The aim is to find the biaxial strain in the (110) plane at which ZrHfSi2O8 (I-4m2) has a minimum direct gap of 5.136 eV, to within 0.010 eV. Runs are made with PBE in CP2K. All structures used here come from an earlier relaxation with PBEsol. Only the following settings can be run: -4.5, -3, -1.5 and 0 %.

The first run, at 0 %, gives 5.206 eV. Next run: -3 %, which gives 5.137 eV. It was chosen because the first run used a setting at one end of the range and gave too high a value, so all remaining candidates lie on one side. With this, the target 5.136 eV is met within the tolerance. The search is complete.